# Searching crystals that contain lead for a target formation energy

Looking among 9 crystals that contain lead for a formation energy of -1.61 eV/atom within 0.01 eV/atom. Formation energy is calculated for one candidate at a time, with revPBE+D3(BJ) in SIESTA. Volume per atom for each candidate, from earlier calculations:

\begin{tabular}{lr}
\hline
candidate & volume per atom (Å³) \\
\hline
Cs2GePbI6 (P4/m) & 45.148 \\
Cs2SnPbI6 (P4/mmm) & 47.876 \\
Cs2SnPbBr6 (P4/mmm) & 40.127 \\
Cs2SnPbI5Br (Pmmm) & 46.774 \\
CsPbI3 (P4/mbm) & 48.506 \\
Cs2SnPbI4Br2 (Pmmm) & 45.447 \\
CsPbI2Br (Pmmm) & 43.693 \\
Cs2SnPbIBr5 (Pmmm) & 41.572 \\
CsPbI2Br (P4/mmm) & 46.621 \\
\hline
\end{tabular}

The choice is guided by earlier results for crystals that contain lead: where the volume per atom is larger, the formation energy is mostly higher. Beginning with Cs2SnPbBr6, the result is -1.73 eV/atom. The result is too low, so CsPbI2Br (Pmmm) follows, its volume per atom larger at 43.693 Å³. Result -1.61 eV/atom. This crystal lies within tolerance of the target, and the search is complete.